**Locating a target density for PbS (rock salt) by varying the pressure**

The question is at which pressure the density of PbS (rock salt) reaches 8.105 g/cm³, to within 0.020 g/cm³. Calculations with Quantum ESPRESSO 7.5 at the PBEsol level are used to answer it. Calculations are, however, available only at 0, 1, 2, 3 and 4 GPa, so the answer must be drawn from these settings alone.

The first run, at 0 GPa, gives 7.747 g/cm³. It is known that pressure raises the density. As the result obtained so far is too low, the search moves accordingly to 1 GPa, where the value is 7.868 g/cm³. Taking the last two results to lie on a straight line gives an estimate of about 3.0 GPa, and the run is made at the nearest available setting, 3 GPa. It gives 8.115 g/cm³. As this is within the tolerance of the target, the search is complete, having required three runs in all.